**A search over crystals of space group I-42m that contain sulfur for a set mean nearest-neighbour distance**

The task is to find, among 11 crystals of space group I-42m that contain sulfur, a crystal whose mean nearest-neighbour distance is 2.302 Å. A deviation of 0.010 Å is allowed. The calculations use LDA in VASP 6.6.1, one crystal after another.

Each candidate comes with a known mean atomic mass, shown in the table.

| candidate | mean atomic mass (u) |
|---|---|
| SrLi2GeS4 | 38 |
| GaIn3S4 | 68 |
| Zn2AlAgS4 | 49 |
| TiCu4S4 | 48 |
| ZnCu2SiS4 | 44 |
| ZnCu2PbS4 | 66 |
| NaAg2PS4 | 50 |
| Li3PS4 | 23 |
| NaAg2BiS4 | 72 |
| Zn2GeS4 | 47 |
| ZrZnCu2S4 | 51 |

Earlier results for crystals of space group I-42m that contain sulfur show that those with a higher mean atomic mass mostly have a larger mean nearest-neighbour distance. We use this to choose the next candidate.

The first candidate is Zn2GeS4. Its mean nearest-neighbour distance comes out as 2.242 Å.

The value is below the target. The next candidate should have a higher mean atomic mass. We take NaAg2PS4, whose mean atomic mass is 50 u. The result is 2.244 Å.

The value falls short of the target. Next is ZrZnCu2S4, with a higher mean atomic mass, namely 51 u. The calculation gives 2.283 Å.

The result lies below the target. So we turn to ZnCu2PbS4, which has a higher mean atomic mass of 66 u. Its value is 2.297 Å.

So this is the crystal we wanted. The search took four runs.